This memo sets out a search among 10 crystals that contain silicon for an effective hole mass of 0.29 mₑ within 0.07 mₑ, calculating one candidate at a time with r2SCAN in VASP. The crystal structures were relaxed beforehand with PBEsol. Values of minimum direct gap from earlier calculations are available for all candidates and are given here.

\begin{tabular}{lr}
\hline
candidate & minimum direct gap (eV) \\
\hline
Os2Si3 (Pbcn) & 1.004 \\
Li4Ti2SiSnO10 (P-4m2) & 4.063 \\
Si3GeO8 (R-3) & 3.563 \\
ZrSi3C4 (P3m1) & 0.768 \\
Si4Ge5Sn (I-4m2) & 0.422 \\
Si4SnC5 (P3m1) & 2.786 \\
SnSiO4 (I4\_1md) & 3.170 \\
ZrSiSn2O8 (Cmm2) & 2.670 \\
SiGe2SnO8 (P3m1) & 3.470 \\
Mg2SiSnO6 (R3) & 4.360 \\
\hline
\end{tabular}

Earlier results for crystals that contain silicon show that those with a larger minimum direct gap mostly have a larger effective hole mass. This guides the choice of candidates.

We began with Mg2SiSnO6, which gives 2.06 mₑ.

Being too high, this points towards a smaller minimum direct gap. The candidate Os2Si3, with a minimum direct gap of 1.004 eV, gives 0.26 mₑ.

This crystal fits the target, and the search stops here.